This section identifies which of 13 crystals that contain tellurium reaches a volume per atom of 24.51 Å³ to within 0.30 Å³. Each candidate is calculated in turn with r2SCAN in VASP. For each candidate, the mean atomic mass is available in advance, as listed below.

| candidate | mean atomic mass (u) |
|---|---|
| ZrGeTe4 (Cmc2_1) | 112.38 |
| Zn5Te4Se (I-4m2) | 91.63 |
| GeAs2Te2S2 (Cm) | 77.40 |
| LaAuTe2 (Pnnm) | 147.77 |
| MgMnTeSe (Pmm2) | 71.45 |
| AlAuTe2 (I-42d) | 119.79 |
| Ge2BiSbTe5 (Cm) | 123.78 |
| MgBeCd2Te4 (P3m1) | 96.07 |
| Hg4TeSe3 (P3m1) | 145.86 |
| CdPb3Te4 (Imma) | 155.55 |
| Ga4TeSeS2 (Fmm2) | 68.70 |
| Sn2Sb2Te3S2 (Cm) | 103.10 |
| HgCdTe2 (Cm) | 142.05 |

Earlier results for crystals that contain tellurium link a higher mean atomic mass to a larger volume per atom in most cases, and the candidates are chosen accordingly. We start with Sn2Sb2Te3S2, which gives 31.85 Å³. Since the result exceeds the target, the next candidate has a lower mean atomic mass. This is Ga4TeSeS2 (68.70 u), which gives 24.63 Å³. This matches the target of 24.51 Å³, so the search ends with this crystal.